We look for a surface energy of 1.579 J/m², within 0.050 J/m², among 10 films that contain hafnium. Each candidate gets its own PBE calculation in SIESTA.

We start from earlier calculations of the mean nearest-neighbour distance. The table gives it for every candidate.

```json
[
  {"candidate": "HfN(001)", "crystal structure": "rock salt", "film": "6.8 Å", "mean nearest-neighbour distance (Å)": 2.21},
  {"candidate": "HfCoNiSi2(100)", "crystal structure": "I-4m2", "film": "5.5 Å", "mean nearest-neighbour distance (Å)": 2.34},
  {"candidate": "HfSn3O8(010)", "crystal structure": "Cmmm", "film": "10.3 Å", "mean nearest-neighbour distance (Å)": 2.06},
  {"candidate": "HfTiO4(100)", "crystal structure": "Pmn2_1", "film": "3.9 Å", "mean nearest-neighbour distance (Å)": 1.85},
  {"candidate": "HfTiN(100)", "crystal structure": "Cmmm", "film": "13.9 Å", "mean nearest-neighbour distance (Å)": 2.13},
  {"candidate": "HfTiN2(010)", "crystal structure": "Pmmn", "film": "4.4 Å", "mean nearest-neighbour distance (Å)": 2.15},
  {"candidate": "HfGeO4(010)", "crystal structure": "Cmmm", "film": "10.0 Å", "mean nearest-neighbour distance (Å)": 1.97},
  {"candidate": "ZrHf(10-10)", "crystal structure": "R-3m", "film": "6.3 Å", "mean nearest-neighbour distance (Å)": 3.01},
  {"candidate": "HfCo2Si2(100)", "crystal structure": "I4/mmm", "film": "5.5 Å", "mean nearest-neighbour distance (Å)": 2.34},
  {"candidate": "ZrHfN2(110)", "crystal structure": "P4/mmm", "film": "9.1 Å", "mean nearest-neighbour distance (Å)": 2.22}
]
```

For films that contain hafnium, mean nearest-neighbour distance and surface energy mostly rise together in earlier results. A larger mean nearest-neighbour distance thus points to a higher surface energy. This rule is limited to films that contain hafnium.

1. For the first candidate, HfSn3O8(010), the surface energy is 1.126 J/m².
2. Below target. We move to a larger mean nearest-neighbour distance and calculate ZrHfN2(110), at 2.22 Å. This gives 1.562 J/m².

This crystal meets the target. No further candidates are needed.